We screen 9 crystals of 5 elements for a maximum zone-centre phonon frequency without LO shift of 566 cm⁻¹, allowing 30 cm⁻¹, with sequential PET-OMat-S calculations in UPET. Earlier calculations give the following values of volume per atom for the candidates.

| candidate | structure | volume per atom (Å³) |
|---|---|---|
| ZrHf4TiSi2O16 | P-4m2 | 12.0 |
| ScIn4SbAs5N | P3m1 | 28.1 |
| CdCuAgSnSe4 | I-4 | 27.0 |
| KZnCO3F | P-6m2 | 13.1 |
| PtGe3Te2SeS | Pm | 23.2 |
| GaGeSnSb3Te8 | Pm | 30.9 |
| SrCrFeAsO6 | R3 | 12.5 |
| Al3BSbAs2P | Amm2 | 21.7 |
| SrMgZrVO6 | F-43m | 12.8 |

The choice of candidates follows a trend seen in earlier results for crystals of 5 elements. In these, a larger volume per atom usually comes with a lower maximum zone-centre phonon frequency without LO shift.

For SrMgZrVO6, the first candidate, the calculation gives 843 cm⁻¹.

The value exceeds the target. We therefore choose Al3BSbAs2P, whose volume per atom is larger at 21.7 Å³, and obtain 545 cm⁻¹.

This makes it the crystal sought, and the search stops here.